# Screening crystals of four elements by effective electron mass

Which of 11 crystals of four elements has an effective electron mass of 0.469 mₑ, within 0.020 mₑ? We calculate the effective electron mass with PBEsol in VASP, one candidate at a time. The crystal structures were relaxed beforehand with PBE, a different method from the one used for these calculations.

The table below collects the band gap of the candidates, taken from earlier calculations.

```
candidate	structure	band gap (eV)
Ga2P3H3O9	P6_3/m	5.101
HfSi3Ge2N8	Cm	1.395
MgZn5Sn2Te8	P3m1	0.591
Ba7CaSn8O24	Pm-3m	0.417
MgPbSeS	P3m1	1.064
ZrTi2GeO8	P2	2.621
KNaNb2O6	R3	2.391
Lu4ZrSe4O4	C2/m	0.571
Rb2SnBr3Cl3	Fmm2	1.622
SiGeN2O	P2_1	3.577
ZrTi2GeO8	Imm2	1.397
```

In earlier results for crystals of four elements, the band gap and the effective electron mass mostly rise together, so a larger band gap points to a larger effective electron mass. This guides the choice.

1. The search starts with HfSi3Ge2N8, which gives 0.315 mₑ.
2. Too low. The next choice is KNaNb2O6, with a larger band gap of 2.391 eV, and it yields 0.858 mₑ.
3. The linear estimate from the last two results is a band gap of about 1.677 eV. The closest remaining candidate is Rb2SnBr3Cl3, with 1.622 eV, and it yields 0.459 mₑ.

This crystal is the one we were looking for, so the search ends after three runs.